**Search over biaxial strain in the (001) plane for a chosen minimum optical phonon frequency of SnO2 (rutile)**

At what biaxial strain in the (001) plane does the minimum optical phonon frequency of SnO2 (rutile) come to 120.80 cm⁻¹ within 1.00 cm⁻¹? I determined this with PBEsol calculations in VASP. The available runs cover -1, 0, +1 and +2 % and nothing in between.

I start at 0 % and get 103.13 cm⁻¹. The result lies below the target. I do not yet know which way to go, so I try +2 %, which gives 120.67 cm⁻¹. This result meets the target within the tolerance, and two runs were enough.